Work function of VSnS4 (single layer) as a function of biaxial strain in its plane

This section records a search for the biaxial strain in its plane at which the work function of VSnS4 (single layer) equals 5.767 eV to within 0.010 eV. All runs used PBEsol in GPAW 26.7.0. My runs can be set up at -2, -1, 0, +1 and +2 % and nowhere else.

My first run was at 0 %, and the result is 5.919 eV. The value is too high. With a single run the direction is not yet clear, so I tried -2 % next, which gives 5.767 eV. This is within the tolerance, so I ended the search here.